Our goal was a volume per atom of 11.82 Å³, within 0.03 Å³, for Sc3In2N5 (R-3m). The question was which biaxial strain in the (0001) plane gave this, and we found out by calculation with PBE in the unnamed code. We restricted ourselves to -1.5, -0.75, 0, +0.75 and +1.5 %, because no calculations could be carried out at any other setting.

At −0.75 %, the first calculation gave 11.96 Å³. We were too high at this stage. Since stretching a crystal usually gives it more volume, we moved to −1.5 %, on the side that should correct this. That run gave 11.82 Å³. That was close enough, and the search ended here.